## Choosing thickness of a film with (001) faces to set the mean nearest-neighbour distance of AlNi (Pmmn)

Question: what thickness of a film with (001) faces gives AlNi (Pmmn) a mean nearest-neighbour distance of 2.4204 Å, within 0.0020 Å? The runs below use PBE as implemented in VASP. Available settings: 5.1, 10.2, 15.3 and 20.4 Å. Calculations at other settings are not possible.

At 10.2 Å, the result is 2.4439 Å.

The value is above the target. To find the direction, I run a second point at 15.3 Å, which gives 2.4516 Å.

Since the last step went the wrong way, the next run is at 5.1 Å. The result is 2.4195 Å.

This result lies within the tolerance of the target, and I stop after three runs.